This search covers 12 crystals that contain rhodium, and the aim is a Fermi velocity of 5.41 ×10⁵ m/s within 0.20 ×10⁵ m/s. Candidates are calculated one by one with PBEsol in VASP 6.6.1.

Listed below is the volume per atom of every candidate, as obtained in earlier calculations.

<table>
<tr><th>candidate</th><th>structure</th><th>volume per atom (Å³)</th></tr>
<tr><td>PtRh</td><td>R-3m</td><td>14.264</td></tr>
<tr><td>Al2Rh</td><td>antifluorite</td><td>16.420</td></tr>
<tr><td>MnAlNiRh</td><td>Pmmm</td><td>12.619</td></tr>
<tr><td>AlCoCuRh</td><td>F-43m</td><td>12.077</td></tr>
<tr><td>Co2Rh</td><td>CdI2 type</td><td>11.710</td></tr>
<tr><td>NiRhRu2</td><td>Pmmm</td><td>12.716</td></tr>
<tr><td>Ga2RhRu</td><td>Heusler</td><td>13.352</td></tr>
<tr><td>AlCuRh</td><td>P3m1</td><td>13.258</td></tr>
<tr><td>Al3Rh</td><td>P4/mmm</td><td>14.950</td></tr>
<tr><td>CoRh</td><td>P3m1</td><td>12.218</td></tr>
<tr><td>VRh</td><td>P4/mmm</td><td>13.190</td></tr>
<tr><td>FePd2Rh</td><td>Heusler</td><td>13.934</td></tr>
</table>

Among crystals that contain rhodium, a larger volume per atom has mostly gone with a higher Fermi velocity in earlier results. The choice of candidates follows this trend.

First in line is Co2Rh, whose Fermi velocity is 3.12 ×10⁵ m/s. Too low. Next comes AlCuRh, whose volume per atom is larger, at 13.258 Å³, and its result is 5.47 ×10⁵ m/s. This crystal is the one the search was looking for, found after two runs.